We want the volume per atom of ZnS (wurtzite) to come to 20.133 Å³, give or take 0.020 Å³, by changing the strain along [11-20] under uniaxial stress. Each run is a calculation with MS-PBEl in VASP 6.6.1. Only the following settings are available for runs: -1.2, 0, +1.2 and +2.4 %.

At 0 %, the starting point, the result is 20.004 Å³. The value so far is too low. Since stretching a crystal usually gives it more volume, the next setting should be +2.4 %. The run at +2.4 % gives 20.294 Å³. Drawing a straight line through the last two results, we expect the target near +1.1 %. We run at +1.2 %, the closest setting available, and obtain 20.133 Å³. That is within the tolerance, and the search is complete.